A crystal with a phonon-limited resistivity at 300 K of 10.59 μΩ cm, within 0.90 μΩ cm, was sought among 9 crystals that contain molybdenum. The phonon-limited resistivity at 300 K was calculated for one candidate after another with r2SCAN in the unnamed plane-wave code.

From earlier calculations, the following values of Fermi velocity are available for the candidates:

```
candidate	structure	mean Fermi velocity (×10⁵ m/s)
TaWMo2	Heusler	7.521
Ti2AlMo	P4/mmm	3.804
TiMo3	Fm-3m	5.700
AlNiWMo	F-43m	3.253
NbWMo2	P4/mmm	7.533
WMo	CsCl type	6.577
AgPtMo2	Pmm2	4.245
WMoGe	R3m	3.761
TiMo2	CdI2 type	4.072
```

For crystals that contain molybdenum, a higher Fermi velocity has been found in earlier results to go mostly with a lower phonon-limited resistivity at 300 K. The choice was guided by this.

The first candidate taken was WMo, and its phonon-limited resistivity at 300 K came out as 6.21 μΩ cm.

Too low a result was obtained, and the next candidate, TiMo3, was picked for its lower Fermi velocity of 5.700 ×10⁵ m/s. Its result is 8.60 μΩ cm.

To bring the result up, AgPtMo2 was taken next, as its Fermi velocity of 4.245 ×10⁵ m/s is lower. It gave 22.35 μΩ cm.

Based on the runs so far and the rule that guided them, a Fermi velocity between 4.245 ×10⁵ m/s and 5.700 ×10⁵ m/s would be required. None of the remaining candidates lies in that interval, so the search has been ended. TiMo3 came closest, at 8.60 μΩ cm.